Search over thickness of a film with (110) faces for a target density of states near the Fermi level in NiSi2 (fluorite)

We look for the thickness of a film with (110) faces that gives NiSi2 (fluorite) a density of states near the Fermi level of 0.323 states/eV per atom, to within 0.010 states/eV per atom, using revPBE in SIESTA 5.4.2. We take structures that were relaxed beforehand with PBE, not with the method of these calculations. The only settings we can calculate are 5.8, 9.6, 13.5 and 17.3 Å.

At 5.8 Å the calculation returns 0.507 states/eV per atom. Since the first run already uses an extreme setting and its value is too high, the search can only move one way. 9.6 Å is next and gives 0.328 states/eV per atom. That lies close enough to 0.323 states/eV per atom, and the search ends after two runs.